We calculate the volume per atom of 10 crystals that contain tungsten one by one with optB88-vdW in CP2K until one lands within 0.400 Å³ of 11.852 Å³. Below, the table shows the mean atomic mass already available for all candidates.

\begin{tabular}{lr}
\hline
candidate & mean atomic mass (u) \\
\hline
Ta2NbW3 (Cmm2) & 167.7 \\
W2Mo2TeSe7 (Pm) & 103.3 \\
NbW3Se3S5 (P3m1) & 86.8 \\
NbWSe4 (P-6m2) & 98.8 \\
WSiC2 (P3m1) & 59.0 \\
Ta2W2Si5Ge3 (Pm) & 90.7 \\
TiTaVWC2 (Pm) & 81.3 \\
TiVW2C2 (Pm) & 81.8 \\
Nb3W2Mo (P3m1) & 123.7 \\
W4TeSe4S3 (P3m1) & 106.3 \\
\hline
\end{tabular}

Within crystals that contain tungsten, a higher mean atomic mass mostly means a larger volume per atom, as earlier results show. This trend steers the selection.

We start with Ta2NbW3, which gives 17.043 Å³. Above target. Next comes Nb3W2Mo, with a lower mean atomic mass (123.7 u), and the result is 17.024 Å³. The result exceeds the target. We move to a lower mean atomic mass and take NbW3Se3S5 (86.8 u), which yields 19.882 Å³. NbW3Se3S5 breaks the rule of thumb and moves the value away from the target. Other factors besides mean atomic mass clearly matter, so the search proceeds. To bring the value down, we pick a crystal with a lower mean atomic mass, WSiC2 at 59.0 u. It gives 11.780 Å³. This crystal satisfies the target of 11.852 Å³ within the tolerance, and the search closes after four runs.